## Setting the transverse strain of MnCo5Ni4 (P3m1) by varying the strain along [1-100] under uniaxial stress

At which strain along [1-100] under uniaxial stress does the transverse strain of MnCo5Ni4 (P3m1) come to 0.450 %, within 0.090 %? This question is answered here with PBEsol calculations in the unnamed plane-wave code. Only the settings -3, -1.5, +1.5 and +3 % were available for the runs.

At +3 %, the first calculation gives -0.799 %. Physics gives a clear hint here: a crystal that is stretched in one direction usually shrinks across it. With the value too low, the next setting to try was -1.5 %, and it produced 0.447 %. That is within the tolerance, so this run concluded the search.